Using PBE in the unnamed code, the shear strain between [001] and [110] was adjusted from run to run to bring the band gap of Mg2SiO4 (spinel) to 4.535 eV, within 0.010 eV. The available settings are limited to 0, +1.8, +3.6 and +5.4 %.

The search begins at 0 %, which yields 4.771 eV. The first run used a setting at one end of the available range, and its value was too high. Only settings on one side therefore remain, and the next is +3.6 %, which gives 4.639 eV. From a linear estimate the target should lie at roughly +6.4 %. The run is made at +5.4 %, the closest available setting, and returns 4.542 eV. This is within the tolerance of the target, so the search ends here.